Dependence of the band gap of BeCd3Se2S2 (P3m1) on the biaxial strain in the (11-20) plane and choice of a working point

The question here is which biaxial strain in the (11-20) plane gives BeCd3Se2S2 (P3m1) a band gap of 0.932 eV, to within 0.004 eV. Calculations with PW91, run in GPAW 26.7.0, are used to answer it. The geometries come from a prior relaxation with PBEsol, a method other than the one used for the properties. The possible settings for a run are limited to -0.5, 0, +0.5 and +1 %, so the answer has to be found among these values.

Run 1 is made at 0 %. It gives 0.922 eV.

The result falls short of the target. With only one run the direction is unclear, so +1 % is tried as a second point and gives 0.793 eV.

Since the step led away from the target, the direction is reversed and -0.5 % is tried. It yields 0.932 eV.

This value satisfies the tolerance, so the protocol stops at this point.